We search 11 crystals of space group Pmmm that contain tungsten for one with a volume per atom of 14.64 Å³ to within 0.20 Å³. Candidates are calculated one after another using LDA in SIESTA.

For all candidates, the mean atomic mass is known in advance, as given in the following table.

| candidate | mean atomic mass (u) |
|---|---|
| Ta2NbWO8 | 63.9 |
| TaWO4 | 71.5 |
| HfV2WO8 | 49.4 |
| CoPdPtW | 136.1 |
| Ru3WO8 | 51.3 |
| Ta3WC4 | 96.8 |
| HfIr2WO8 | 72.9 |
| Ta3W5 | 182.8 |
| TaRu2W | 141.7 |
| Ru3W | 121.8 |
| CoNiW2 | 121.3 |

The choice of the next candidate follows a tendency seen in earlier results for crystals of space group Pmmm that contain tungsten, where a higher mean atomic mass mostly goes with a larger volume per atom.

The first candidate is Ru3WO8, with a volume per atom of 10.37 Å³. The value falls short of the target, so we turn to a higher mean atomic mass and calculate TaRu2W (141.7 u), which yields 14.78 Å³. The search thus ends with this crystal, which meets the target within the tolerance.